Using revPBE+D3(BJ) in the unnamed plane-wave code, we calculate the band gap of 9 crystals of two elements one by one until one comes within 0.06 eV of 0.76 eV. The table below gives the mean atomic mass of each candidate, which is known beforehand.

```
candidate            mean atomic mass (u)
SnSe2 (P3m1)                        92.22
CdSe (zinc blende)                  95.69
Li2S (antifluorite)                 15.31
SiC (zinc blende)                   20.05
BAs (zinc blende)                   42.87
CdS (zinc blende)                   72.23
BaS (rock salt)                     84.70
ZnO (wurtzite)                      40.69
SnO2 (rutile)                       50.24
```

In earlier results for crystals of two elements, the crystals with a smaller band gap were mostly the ones with a higher mean atomic mass, so we use the mean atomic mass to guide the search.

1. The first candidate, Li2S, gives 3.42 eV.
2. That is too high, so we pick a crystal with a higher mean atomic mass next: CdSe, whose mean atomic mass is 95.69 u. It gives 0.72 eV.

So this crystal matches within the tolerance, and the search stops here.